Among 12 crystals of three elements, we searched for one with a volume per atom of 15.392 Å³ to within 0.500 Å³. Each candidate was calculated in turn with PBE as implemented in VASP 6.6.1. The mean atomic mass of each candidate is already known and is listed below.

```
candidate  structure  mean atomic mass (u)
HoFe3Ge2      P6/mmm                  79.6
AgGaS2         I-42d                  60.4
YAl4N5          Immm                  26.7
Ga3P2N            Cc                  47.5
WSeO6           P4mm                  44.9
Sc3GaN4       I4/mmm                  32.6
Ti6CoCu        P-6m2                  51.2
ZrTi6N7         R-3m                  34.0
LuTaO4          R-3m                  70.0
BaAg2As2      I4/mmm                 100.6
Zn3CdF8        Pm-3m                  38.4
Ge4SnC3         P3m1                  55.7
```

Among crystals of three elements, a higher mean atomic mass mostly goes with a larger volume per atom, according to earlier results. We use this to guide the search.

1. Zn3CdF8 was calculated first and gave a volume per atom of 11.661 Å³.
2. To raise the result, the next candidate needed a higher mean atomic mass. Ge4SnC3, with 55.7 u, gave 16.174 Å³.
3. A straight line through the last two results puts the target at a mean atomic mass of about 52.7 u. Of the remaining candidates, Ti6CoCu comes nearest, at 51.2 u, and it gave 15.403 Å³.

It is therefore the crystal that was looked for. The search required three runs.